This search asks which of 13 crystals that contain copper reaches an elastic constant C12 of 65 GPa, within 4 GPa. We use PET-MAD-S 1.6 in UPET and calculate one candidate at a time.

The following table gives, for each candidate, the formation energy found in earlier calculations.

| candidate | formation energy (eV/atom) |
|---|---|
| TiAl2Cu (P3m1) | -0.0627 |
| LiLaCu2P2 (P-3m1) | -0.9072 |
| MgCuP (P4/nmm) | -0.4966 |
| Cu2HgPbTe4 (I-42m) | -0.1626 |
| TiCu4Pt (F-43m) | -0.3100 |
| Cu3Pt2 (R-3m) | -0.0466 |
| Cu3Ag3Au2 (P4mm) | -0.0014 |
| CuH2 (rutile) | 0.2835 |
| CuAgPdGe (F-43m) | -0.0069 |
| MgCuSe2 (P-6m2) | -0.6953 |
| GaCuTe2 (I-42d) | -0.3593 |
| ThCu2Ge2 (P4/nmm) | -0.4984 |
| AlCuRu (half-Heusler) | 0.2172 |

A useful guide here comes from earlier results for crystals that contain copper. In these, a higher formation energy is mostly found together with a higher elastic constant C12, and we chose candidates accordingly.

We start with Cu3Ag3Au2. Its elastic constant C12 is 92 GPa.

We need to bring the value down, so the next crystal should have a lower formation energy. We pick TiCu4Pt (-0.3100 eV/atom) and get 111 GPa.

The result for TiCu4Pt moved away from the target, against the rule of thumb. So the formation energy is not all that counts, and we continue the search. Since we are above the target, we look for a lower formation energy. For MgCuSe2 it is -0.6953 eV/atom, and the result is 67 GPa.

This crystal is therefore the one we set out to find, with 65 GPa as the target, and no further candidates needed checking.